## Which biaxial strain in the (0001) plane gives TaNb3Se4S4 (P3m1) the wanted volume per atom

The aim is to find the biaxial strain in the (0001) plane at which TaNb3Se4S4 (P3m1) has a volume per atom of 20.33 Å³, to within 0.05 Å³. Calculations use PBE+D3(BJ) in VASP. The setting can take the values 0, +1.2, +2.4 and +3.6 %, and runs at intermediate settings are not possible.

A first run at +3.6 % yields 21.01 Å³. So far the result is too high. It is known that stretching a crystal usually gives it more volume. This points to +2.4 % as the next setting, which yields 20.66 Å³. From the last two runs, a linear estimate gives +1.3 %. At +1.2 %, the closest available setting, the result is 20.32 Å³. With this, the target is met and the search is complete.